**Selection of crystals of space group Pmm2 that contain phosphorus by band gap**

The aim is to identify, among 11 crystals of space group Pmm2 that contain phosphorus, a crystal with a band gap within 0.050 eV of 0.290 eV. The band gap is obtained with PBE+D3(BJ) in GPAW 26.7.0 for a single candidate at a time. Before these calculations, the structures were relaxed with a different method, PBE. As a guide, the table below gives the mean atomic mass, which is known for every candidate:

| candidate | mean atomic mass (u) |
|---|---|
| Ga2Tl2SbAsP2 | 100.9 |
| AlInSbP | 73.6 |
| InBSbP | 69.6 |
| AlBSbP | 47.6 |
| AlGaSbP | 62.4 |
| AlGa3Sb2P2 | 67.7 |
| Ga2In2SbAsP2 | 78.5 |
| AlGaIn2P4 | 56.3 |
| Al3Ga3AsP5 | 43.3 |
| GaInSbP | 84.3 |
| Al2Ga4Sb3P3 | 65.9 |

Earlier results for crystals of space group Pmm2 that contain phosphorus show that those with a higher mean atomic mass mostly have a smaller band gap. This guides the choice of candidates.

AlGa3Sb2P2 is calculated first and gives 0.208 eV. As the result falls short of the target, the next candidate should have a lower mean atomic mass. Al2Ga4Sb3P3, with 65.9 u, gives 0.283 eV. Since this result is within the tolerance, the crystal in question is the one looked for.